# Crystals that contain gallium: finding a match for a target maximum zone-centre phonon frequency without LO shift

Out of 9 crystals that contain gallium, which one has a maximum zone-centre phonon frequency without LO shift of 133 cm⁻¹, within 20 cm⁻¹? We calculate maximum zone-centre phonon frequency without LO shift one candidate at a time with HSE06 in the unnamed code.

Let's start from what we have: the volume per atom of every candidate, known from earlier calculations.

\begin{tabular}{lrr}
\hline
candidate & structure & volume per atom (Å³) \\
\hline
Ba2NbGaO6 & P4/mmm & 13.174 \\
AlGaInSb3 & Cm & 30.979 \\
GaAs & rock salt & 18.924 \\
GaSb & rock salt & 23.573 \\
GaN & wurtzite & 11.370 \\
GaP & rock salt & 16.718 \\
GaBi & rock salt & 26.012 \\
AlGa4InN6 & Cmmm & 9.755 \\
GaN & rock salt & 9.321 \\
\hline
\end{tabular}

Looking at earlier results for crystals that contain gallium, we see that a larger volume per atom usually comes with a lower maximum zone-centre phonon frequency without LO shift. That tells us where to look.

Our first calculation is for AlGa4InN6, and it gives 707 cm⁻¹. The value being too high, the search turns to GaBi, which has a larger volume per atom (26.012 Å³). Its calculated value is 108 cm⁻¹. A linear estimate from the last two runs points to a volume per atom of around 25.333 Å³. So next is GaSb, at 23.573 Å³, and the result is 114 cm⁻¹. This crystal fits, and the search ends after three runs.